### Which thickness of a film with (10-10) faces puts the density of states near the Fermi level of GaSn (NiAs type) where I want it

I am searching for the thickness of a film with (10-10) faces that brings the density of states near the Fermi level of GaSn (NiAs type) to 0.40 states/eV per atom, within 0.01 states/eV per atom. Each run is a PBE calculation in VASP 6.6.1. My runs have to be done at one of 3.8, 7.6, 11.5 and 15.3 Å.

Starting at 7.6 Å, I get 0.55 states/eV per atom. That is too high, and one run does not tell me which way to go, so I made a second run at 15.3 Å. It gives 0.40 states/eV per atom. That matches 0.40 states/eV per atom within tolerance. Done.